I sought the biaxial strain in its plane at which the band gap of NbBiSe2S2 (single layer) comes to 0.79 eV with a tolerance of 0.03 eV, running PBE calculations in CP2K at several settings. Calculations are available only at the following settings: 0, +1.5, +3 and +4.5 %.

I started the search at 0 %, where the value comes out as 0.42 eV. I began at one end of the range of settings, and the result there was too low. All remaining candidates lie on the opposite side, so the second run uses +3 %. It gives 0.78 eV. That is close enough to 0.79 eV, and the search is complete.